### The formation energy of crystals of space group F-43m and the search for a target value

Which of 10 crystals of space group F-43m has a formation energy of -1.18 eV/atom, within 0.10 eV/atom? To answer this, the formation energy was calculated one candidate at a time using PBEsol in VASP 6.6.1. The table below lists the known mean atomic mass of all the candidates.

\begin{tabular}{lr}
\hline
candidate & mean atomic mass (u) \\
\hline
ZnAl5O8 & 23.4 \\
KLaSnBiO6 & 60.2 \\
TiNi5 & 56.9 \\
NbNiCu2 & 69.7 \\
MnCoNi2 & 57.8 \\
LaYMgOs & 110.6 \\
MgAl4PbO8 & 33.4 \\
TiCu4Ir & 82.4 \\
NiCuAuSn & 109.5 \\
ScTaZnRe & 119.4 \\
\hline
\end{tabular}

Since earlier results for crystals of space group F-43m show that a higher mean atomic mass generally comes with a higher formation energy, this was used as a guide in the search.

1. The first candidate is NiCuAuSn, whose formation energy comes out as 0.05 eV/atom.
2. The result is too high, which points to a lower mean atomic mass. The next candidate is therefore NbNiCu2, with a mean atomic mass of 69.7 u, and it gives 0.01 eV/atom.
3. This is too high, so the next candidate should have a lower mean atomic mass: MgAl4PbO8, with a mean atomic mass of 33.4 u, which gives -2.65 eV/atom.
4. Drawing a straight line through the last two results, the target would be reached at a mean atomic mass of about 53.5 u, so the nearest remaining candidate, TiNi5 (56.9 u), was calculated next and gives -0.24 eV/atom.

This brings the search to an end without a result. The computed values and the rule behind the search point to a mean atomic mass from 33.4 u to 56.9 u for the crystal we want, and the list of untried candidates contains nothing in that window. The closest we came was TiNi5, at -0.24 eV/atom.